Finding the pressure that gives SrBiNO2 (I4/mcm) a target mean nearest-neighbour distance

Calculations with PBEsol in VASP 6.6.1 are used to find out at which pressure the mean nearest-neighbour distance of SrBiNO2 (I4/mcm) equals 2.2073 Å, to within 0.0020 Å. Only the settings 0, 2.5, 5 and 7.5 GPa can be computed.

The search starts at 0 GPa, where the result is 2.2375 Å. So far the value is too high. It is known that pressure usually brings the atoms closer together, and this points to 2.5 GPa as the next setting. The run there returns 2.2222 Å.

From the last two runs, a linear estimate puts the target at about 4.9 GPa. The run is made at 5 GPa, the nearest available setting, and gives 2.2083 Å. The search is complete after three runs, because this value is within the tolerance.